# Setting the mean nearest-neighbour distance of HfIn3N4 (Pm-3m) by adjusting the biaxial strain in the (110) plane

This page records a search for the biaxial strain in the (110) plane at which the mean nearest-neighbour distance of HfIn3N4 (Pm-3m) comes to 2.3182 Å, with a tolerance of 0.0010 Å. All runs use r2SCAN in the unnamed plane-wave code. We can run calculations at -0.8, 0, +0.8 and +1.6 % and at no other settings.

A first calculation at 0 % yields 2.3371 Å. The value so far is too high. Since stretching a crystal usually moves its atoms apart, the next run moves to -0.8 %, which gives 2.3184 Å. This meets the target of 2.3182 Å within the tolerance, so no further runs are needed.